The question is at which biaxial strain in the (001) plane the effective electron mass of Sr2HfTiO6 (Amm2) reaches 1.783 mₑ, to within 0.009 mₑ. We answer it by calculation with vdW-DF-cx in SIESTA 5.4.2. For the structures themselves we relied on a previous relaxation with r2SCAN. It is worth stating the constraint explicitly: the only settings available for runs are -0.75, 0, +0.75 and +1.5 %.

Starting at 0 %, we find 1.800 mₑ. The value is above the target. With a single point the direction is not yet known, so a second run follows at +0.75 %. It gives 1.872 mₑ. Since the change went the wrong way, the next run goes to the other side, at −0.75 %, and yields 1.756 mₑ. No setting delivers a result within the tolerance. The target of 1.783 mₑ is bracketed by the adjacent settings −0.75 % and 0 %, but neither one is close enough. We therefore report 0 %, with 1.800 mₑ, as the nearest, and note that a linear estimate puts the target at about −0.29 %.